# A search among crystals of three elements for a chosen minimum direct gap

In this section I look among 15 crystals of three elements for one whose minimum direct gap is 1.185 eV, to within 0.200 eV. Each candidate was calculated in turn with r2SCAN, using VASP. I begin with the mean nearest-neighbour distance of the candidates, known from earlier calculations and given in the table below.

| candidate | mean nearest-neighbour distance (Å) |
|---|---|
| Si3Ge3N8 (R3) | 1.761 |
| Al2BiSb (R3m) | 2.701 |
| AlBN2 (Pca2_1) | 1.666 |
| MgMoN2 (P6_3/mmc) | 2.127 |
| La3NbO7 (Cmcm) | 2.159 |
| MgZn3F8 (Immm) | 1.997 |
| LiAlO2 (I4_1/amd) | 1.893 |
| Ba3SeO2 (P-3m1) | 2.894 |
| AlAgS2 (P3m1) | 2.409 |
| Cs3NiF5 (P4/mbm) | 2.327 |
| Al2SiO5 (Pnnm) | 1.701 |
| CaTiO3 (Imma) | 2.030 |
| CsCaBr3 (P6_3/mmc) | 3.091 |
| Al3SbAs2 (Imm2) | 2.492 |
| SrMoS4 (I4_1/a) | 2.342 |

For crystals of three elements, previous results indicate that the minimum direct gap is mostly smaller when the mean nearest-neighbour distance is larger. This tells me which candidate to take next.

1. For AlAgS2, the first candidate, I obtain 2.397 eV.
2. Too high. The next choice is therefore Al2BiSb, with a larger mean nearest-neighbour distance of 2.701 Å. Its result is 0.789 eV.
3. A linear estimate from the last two results places the target near a mean nearest-neighbour distance of 2.629 Å. The closest remaining candidate is Al3SbAs2 (2.492 Å), which gives 1.369 eV.

This crystal is the one sought, and three runs were enough to find it.